### Controlling the electron affinity of MgZnO2 (R3m) by thickness of a film with (11-20) faces

For MgZnO2 (R3m), we seek the thickness of a film with (11-20) faces at which the electron affinity comes to 3.71 eV within 0.01 eV, using PBE+D3(BJ) calculations in CP2K. The crystal structures had been relaxed beforehand with PBEsol. Calculations are available only at 4.9, 6.5, 8.1 and 9.7 Å, so the answer must be chosen from these settings.

The first run, at 6.5 Å, gives 3.60 eV. This is too low, and one run does not show which way to go, so a second run follows at 4.9 Å. It gives 3.47 eV. Because the value moved the wrong way, the direction is reversed and 9.7 Å is tried, giving 3.71 eV. With this result inside the tolerance, the search stops.